Screening crystals of three elements for a target longitudinal speed of sound

We searched among 9 crystals of three elements for one with a longitudinal speed of sound of 4.0 km/s, within 0.1 km/s, calculating the longitudinal speed of sound with MACE-MPA-0 in MACE 0.3.16 for one candidate at a time.

The following table gives, for each candidate, the volume per atom known from earlier calculations.

```
candidate,structure,volume per atom (Å³)
TiCu2W,P4/mmm,14.275
VNiPt,P4/nmm,15.118
V2Zn3Al3,C222,14.227
ZrSn3S8,R-3m,24.154
MnSnS3,R3,21.967
SnPb3Te4,Pm-3m,34.755
TiOsSb,P31m,18.237
ZrHfN2,C2/m,11.949
Zn2TeSe,P3m1,26.712
```

Earlier results for crystals of three elements show that those with a larger volume per atom mostly have a lower longitudinal speed of sound, and this trend guided the choice among the candidates.

The first candidate, Zn2TeSe, gives a longitudinal speed of sound of 3.8 km/s. This is below the target, so we turned to a crystal with a smaller volume per atom, namely ZrSn3S8 (24.154 Å³), which gives 4.1 km/s. This candidate is accordingly the crystal in question, which brought the search to an end.